The task is to find, among 12 crystals that contain copper, one with a formation energy of -1.2033 eV/atom (within 0.0800 eV/atom). Candidates are calculated one by one using r2SCAN in GPAW. For guidance, here is the known mean atomic mass of each candidate.

```
candidate	mean atomic mass (u)
CdCu2SnS4 (I-42m)	60.8
In4Cu5Sn (Cm)	89.6
YCu2Sn (Heusler)	83.7
CuBiO2 (P2_1/m)	76.1
Na2Co4CuAgO8 (P-1)	36.3
VCu3S4 (I-42m)	46.2
NiCuSb2 (P-3m1)	91.4
CeCdCuO4 (I4mm)	54.3
Cu4SiSn3P8 (C2)	55.4
AlGaCu2O4 (P-3m1)	36.0
Ca2CuCl2O2 (I4/mmm)	35.2
CdCu2GeSe4 (I-42m)	78.5
```

We can use a trend seen before in crystals that contain copper: a higher mean atomic mass mostly comes with a higher formation energy. It points to the next candidate.

1. The search opens with NiCuSb2, whose formation energy is -0.1362 eV/atom.
2. Since the result is too high, we turn to Cu4SiSn3P8, which has a lower mean atomic mass (55.4 u). It gives -0.0760 eV/atom.
3. With Cu4SiSn3P8 the result moved further from the target, so the mean atomic mass is only a rough guide. We continue. Since the result is too high, we turn to Ca2CuCl2O2, which has a lower mean atomic mass (35.2 u). It gives -2.3046 eV/atom.
4. The linear estimate is a mean atomic mass of about 45.2 u. VCu3S4, whose mean atomic mass is 46.2 u, comes nearest and gives -0.6531 eV/atom.
5. Drawing a straight line through the last two results, the target should lie near a mean atomic mass of 42.5 u. The closest remaining candidate is Na2Co4CuAgO8 (36.3 u), which gave -1.1603 eV/atom.

That matches -1.2033 eV/atom within the tolerance, so this is our crystal.